**Finding the share of Se replaced by S that gives ThSeO (P4/nmm) a chosen volume per atom**

In this search, the setting that changes is the share of Se replaced by S, and the goal is a volume per atom of 17.80 Å³ for ThSeO (P4/nmm), within 0.07 Å³. All runs use r2SCAN in the unnamed code. It helps to keep in mind that the calculations cover just 0, 25, 50, 75 and 100 %, and nothing beyond these settings.

The first run, at 75 %, gives 18.20 Å³.

The value is above the target, but from one run we cannot yet tell which way the setting should change. A second run at 100 % gives 17.85 Å³.

The target of 17.80 Å³ has now been reached closely enough, and the search finishes after two runs.